Finding the biaxial strain in the (001) plane that gives Ba2HfPbO6 (P4/mmm) a set mean nearest-neighbour distance

PBEsol calculations in VASP 6.6.1 are used to find the biaxial strain in the (001) plane at which Ba2HfPbO6 (P4/mmm) has a mean nearest-neighbour distance of 2.2695 Å, to within 0.0010 Å. The available settings are -0.75, 0, +0.75 and +1.5 %, and no runs can be made at other values.

The first run, at -0.75 %, gives 2.2484 Å.

The value so far is too low. Since stretching a crystal usually moves its atoms apart, the next setting is +0.75 %, which gives 2.2624 Å.

From a linear estimate, the target lies at about +1.51 %. Running the nearest setting, +1.5 %: 2.2697 Å.

That is near enough to 2.2695 Å, so the search ends after three runs.